For Mg2ZnO3 (P-3m1), I searched for the biaxial strain in the (0001) plane that gives an in-plane stress of 3.33 GPa within 0.80 GPa, using calculations with LDA in VASP. The settings available to me were -2, -1, +1 and +2 %, and no others.

My first run, at -1 %, gave -4.17 GPa. Because more stretching needs more tensile stress, and my value was too low, I tried +2 % next and obtained 7.41 GPa. The straight line through the two most recent points meets the target at about +0.9 %, so I chose +1 % as the nearest possible setting. This gave 3.85 GPa. Since this lies within the tolerance, I took it as the final result and stopped.